## Strain along [100] under uniaxial stress needed for a chosen uniaxial stress in Al2CuRu (Cmme)

The aim here is to find the strain along [100] under uniaxial stress at which Al2CuRu (Cmme) has a uniaxial stress of -4.082 GPa, to within 0.800 GPa. The runs were done with vdW-DF-C09 in SIESTA 5.4.2. Calculations are available only at the following settings: -2.4, -1.2, +1.2 and +2.4 %.

The first run, at -2.4 %, gives -8.554 GPa. The value so far is too low. Since more stretching needs more tensile stress, the next setting to try is +1.2 %, which gives 3.534 GPa.

A straight line through the last two runs reaches the target at about -1.1 %. The nearest available setting is -1.2 %, which gives -4.158 GPa. The search is finished: the result lies within the tolerance, reached in three runs.

All runs mentioned so far are collected in the following table, in the order they were carried out.

| strain (%) | uniaxial stress (GPa) |
|---|---|
| -2.4 | -8.554 |
| 1.2 | 3.534 |
| -1.2 | -4.158 |